The task is to find the strain along [001] under uniaxial stress that brings the volume per atom of BeCdSi2As4 (I-4) to 21.212 Å³, within 0.008 Å³. Each run is a calculation with r2SCAN in the unnamed code. The choice of setting is limited. A run can be made at -2.25, -1.5, -0.75 and 0 % only.

At 0 %, the starting point, the value is 21.374 Å³. So far the result is too high. It is known that stretching a crystal usually gives it more volume. The search therefore moves to -1.5 %. The value there is 21.262 Å³. A linear estimate from the last two results points to about -2.17 %. We take the closest setting, -2.25 %, and obtain 21.208 Å³. The result is close enough to 21.212 Å³. The search is complete after three runs.